Target effective hole mass in crystals of three elements

Which of 13 crystals of three elements has an effective hole mass of 1.923 mₑ, within 0.060 mₑ? We calculate the effective hole mass for one candidate at a time with SCAN in VASP. The structures used here come from an earlier relaxation with r2SCAN.

The table lists the minimum direct gap of each candidate from earlier calculations.

| candidate | minimum direct gap (eV) |
|---|---|
| Ca2HfO4 (Pbam) | 4.301 |
| Sc4Al3N7 (R3m) | 1.780 |
| Si2SnO6 (C222) | 3.900 |
| Sc4InN5 (R-3m) | 1.794 |
| Ta3NbO10 (Pmm2) | 2.873 |
| LaSc3Se6 (Imm2) | 1.007 |
| SiGeO4 (P-3m1) | 4.673 |
| Cs2SnAs2 (Ibam) | 1.461 |
| Be5HgTe6 (Cm) | 1.994 |
| HfGeO4 (P2_1/c) | 3.182 |
| Zn2SeS (Cm) | 2.141 |
| ScInO3 (R-3c) | 2.480 |
| YSc4N5 (R-3m) | 1.189 |

The choice follows a trend seen in earlier results for crystals of three elements. When the minimum direct gap is larger, the effective hole mass is mostly larger too.

First candidate: Be5HgTe6. Result: 0.281 mₑ.

Below the target, so we move to a larger minimum direct gap. Ca2HfO4 has 4.301 eV and gives 1.515 mₑ.

Too low. We pick a candidate with a larger minimum direct gap, SiGeO4 (4.673 eV). The result is 1.940 mₑ.

This is the crystal the search looked for.